Goal: a film height of 3.044 Å for Ge2Sn2Se5S3 (single layer), within 0.006 Å, by varying the biaxial strain in its plane. All runs use PET-MAD-S 1.6 in UPET 0.3.1. Runs are possible only at -2.4, -1.2, 0, +1.2 and +2.4 %.

The search starts at 0 % with a result of 3.098 Å. The value is too high. With only one run the direction is unknown, so the next run probes -2.4 % and gives 3.157 Å. The last two runs give a linear estimate of about +2.2 %, so the next run is at +2.4 %, the nearest available setting. It gives 3.042 Å. This meets the target 3.044 Å within the tolerance. The search ends here, after three runs.